The band gap of crystals that contain magnesium: a screening study

This search looks among 12 crystals that contain magnesium for a band gap of 1.65 eV within 0.20 eV. Candidates are taken one by one, and each is calculated with r2SCAN in the unnamed plane-wave code.

The mean nearest-neighbour distance of each candidate is known from earlier calculations and is listed in the table below.

| candidate | structure | mean nearest-neighbour distance (Å) |
|---|---|---|
| Y3MgN | Pm-3m | 2.64 |
| Mg2GaAgSe4 | I-42m | 2.49 |
| CaMg3C8 | Immm | 1.59 |
| Mg2SiGeAs4 | I-4 | 2.43 |
| Mg4SiGeO8 | F-43m | 1.81 |
| MgTiPt2 | P4/mmm | 2.74 |
| Mg4SiSn3N8 | P3m1 | 1.94 |
| Mg2CdO3 | P2_1/m | 2.13 |
| MgHfTa2O8 | P2 | 1.95 |
| Mg6AlSn | P-6m2 | 3.08 |
| MgC2 | P4_2/mnm | 1.55 |
| Ca2Mg4Te5S | C2/m | 2.91 |

Earlier results for crystals that contain magnesium show that those with a larger mean nearest-neighbour distance mostly have a smaller band gap, and we use this to guide the choice.

MgTiPt2 is the first candidate. Its result is 0.00 eV. The result lies below the target, so we pick Mg2SiGeAs4, whose mean nearest-neighbour distance of 2.43 Å is smaller. Its result is 1.46 eV. After two runs, Mg2SiGeAs4 gives 1.46 eV, which meets the target of 1.65 eV.